Finding the strain along [001] under uniaxial stress that gives TiTaC2 (C2/m) a target density

For TiTaC2 (C2/m), find the strain along [001] under uniaxial stress that gives a density of 9.951 g/cm³, to within 0.006 g/cm³. You compute each setting with PBEsol in SIESTA. Only the settings 0, +0.75, +1.5 and +2.25 % are available for runs.

A first calculation at 0 % gives 9.994 g/cm³.

The current value is too high. From physics we know that stretching a crystal usually lowers its density, so +0.75 % is the sensible next choice. It yields 9.951 g/cm³.

That meets the target within the tolerance. The search ends here, after two runs.